Problem: find the share of Si replaced by Ge for which the lattice parameter c of VW2Si6 (C2/m) is 4.77 Å, within 0.01 Å. Method: calculations with MACE-MPA-0, carried out in MACE 0.3.16. We are restricted to runs at 0, 33.3, 50, 83.3 and 100 %.

A first run is made at 83.3 %, and it gives 4.73 Å.

The value lies below the target, but from one run we cannot tell which way to move. A run at 100 % gives 4.77 Å. This meets the target: at 100 % we obtain 4.77 Å, after two runs in total.